The question here is which of 10 crystals that contain indium has a maximum zone-centre phonon frequency without LO shift of 191 cm⁻¹, within 20 cm⁻¹. We calculate the maximum zone-centre phonon frequency without LO shift one candidate at a time, with PBE in the unnamed code.

From earlier calculations, the volume per atom of every candidate is already known:

| candidate | structure | volume per atom (Å³) |
|---|---|---|
| BaSrIn2O5 | Cc | 16.79 |
| GaIn3N4 | Cm | 14.93 |
| InAlN2 | R3m | 13.27 |
| In4Au | I4/mmm | 25.14 |
| ZnIn2Se4 | I-4 | 28.37 |
| AlIn2SbAs2 | Imm2 | 29.62 |
| In2Ni3Sb2 | Cm | 18.42 |
| Sc2InCuO4 | P-6m2 | 13.87 |
| GaIn3Sb4 | Cm | 34.85 |
| Sc4Al3InN8 | C2/m | 10.59 |

Among crystals that contain indium, a larger volume per atom has mostly gone with a lower maximum zone-centre phonon frequency without LO shift in earlier results, and the search uses this to choose candidates.

1. To begin, we calculate In2Ni3Sb2 and obtain 228 cm⁻¹.
2. We need to come down, so we try ZnIn2Se4, whose volume per atom of 28.37 Å³ is larger. The calculation gives 201 cm⁻¹.

Since the value is within the tolerance, this is the crystal the search was meant to find.